**Determination of the strain along [001] under uniaxial stress at which AlInSbP (Pmm2) attains a given volume per atom**

Calculations with PET-OMAD-S+D3(BJ) in UPET 0.3.1 are used to determine the strain along [001] under uniaxial stress at which the volume per atom of AlInSbP (Pmm2) equals 25.90 Å³, within 0.01 Å³. Only a limited set of settings is available for the calculations, namely -3, -2, -1 and 0 %.

A starting value of 26.07 Å³ is obtained at 0 %.

The next setting is fixed by the observation that stretching a crystal usually gives it more volume. As the present value is too high, the run is made at -1 %. It gives 26.00 Å³.

A straight line through the last two runs reaches the target at about -2.4 %. The nearest available setting is -2 %, which gives 25.94 Å³.

Drawing a straight line through the two most recent results places the target at about -2.7 %. The calculation is carried out at -3 %, the setting closest to this, giving 25.87 Å³.

The target of 25.90 Å³ cannot be met with the available settings. It falls between the results for the adjacent settings -3 % and -2 %, neither of which is close enough. The setting -3 % is the nearest, with 25.87 Å³. By straight-line interpolation, the target would be reached at about -2.6 %.

In the table that follows, the runs are reproduced in the sequence in which they were carried out.

| strain (%) | volume per atom (Å³) |
|---|---|
| 0 | 26.07 |
| -1 | 26.00 |
| -2 | 25.94 |
| -3 | 25.87 |